Among 12 crystals that contain antimony, we look for one with a minimum direct gap within 0.030 eV of 0.276 eV. Calculations with r2SCAN+rVV10 in the unnamed plane-wave code are run for one candidate at a time. We begin from earlier calculations, which give the following mean nearest-neighbour distance for the candidates.

```
candidate           mean nearest-neighbour distance (Å)
GeSb2Te4 (R3m)                                     2.96
GeBiSb3S7 (P3m1)                                   2.70
La2BeSb2Se (P-6m2)                                 2.72
Sr2Sb2S3O2 (C2/m)                                  2.32
In4SbAsP2 (I-42m)                                  2.61
SbAs5Te7Se2 (P3m1)                                 2.84
CdSb4Te7 (P-3m1)                                   3.02
GeSb2S4 (R3m)                                      2.64
ScGeSb3S7 (P3m1)                                   2.64
Ga4SbAsP2 (I-42m)                                  2.42
GeBiSb3Te7 (P3m1)                                  3.02
GeSb2Se4 (R3m)                                     2.77
```

For crystals that contain antimony, earlier results show that mean nearest-neighbour distance and minimum direct gap mostly move in opposite directions: a larger mean nearest-neighbour distance usually means a smaller minimum direct gap. The choice follows from this.

We begin with Ga4SbAsP2. Its minimum direct gap comes out as 1.001 eV. To bring the value down, we pick a crystal whose mean nearest-neighbour distance is larger: SbAs5Te7Se2, at 2.84 Å. The result is 0.147 eV. A linear estimate based on the last two results points to a mean nearest-neighbour distance of about 2.78 Å. We take GeSb2Se4, whose mean nearest-neighbour distance of 2.77 Å is closest among those left, and get 0.284 eV. This is the crystal we were looking for, so the search ends here.